Which strain along [001] under uniaxial stress brings the mean nearest-neighbour distance of ZrHfSe2S2 (Cm) to 2.5918 Å, give or take 0.0004 Å? The answer comes from PET-MAD-S 1.6+D3(BJ) calculations in UPET 0.3.1. At present, the runs are limited to 0, +0.75, +1.5 and +2.25 %.

At 0 %, the starting run gives 2.5861 Å. It is known that stretching a crystal usually moves its atoms apart. With the current value too low, the next setting is +0.75 %, and it gives 2.5893 Å.

A straight line through the last two runs reaches the target at about +1.34 %. The nearest available setting is +1.5 %, which gives 2.5918 Å. This is within the tolerance, so the search ends here.